Target: an electron affinity of 1.5 eV, within 0.1 eV. Candidates: 9 sheets that contain oxygen. Method: optB86b-vdW in VASP 6.6.1, one candidate per run. Before these calculations, all structures had been relaxed with PBE+D3(BJ).

Earlier calculations provide the following values of band gap.

| candidate | form | band gap (eV) |
|---|---|---|
| SnO | 3 layers | 0.53 |
| SnPbO2 | 4 layers | 0.85 |
| ZnWO4 | 2 layers | 3.38 |
| CaH2O2 | 4 layers | 3.39 |
| Bi2S2O | 2 layers | 0.65 |
| AgNO2 | 5 layers | 0.94 |
| Tl2O | 2 layers | 1.00 |
| MgH2O2 | single layer | 2.96 |
| LaIO | 2 layers | 3.28 |

Among sheets that contain oxygen, those with a larger band gap mostly have a smaller electron affinity, according to earlier results. The search uses this trend. A first calculation, for SnO, gives 3.9 eV. Too high, so a crystal with a larger band gap is tried: MgH2O2, at 2.96 eV, which gives 1.7 eV. A linear estimate from the last two results points to a band gap near 3.18 eV. The closest remaining candidate is LaIO (3.28 eV). Its result is 3.3 eV. LaIO breaks the rule of thumb. Its result lies further from the target. Other factors besides band gap matter. The search continues. Since the value is too high, we try CaH2O2. Its band gap of 3.39 eV is larger. The result is 1.5 eV. The result is close enough to 1.5 eV, so this is the crystal looked for.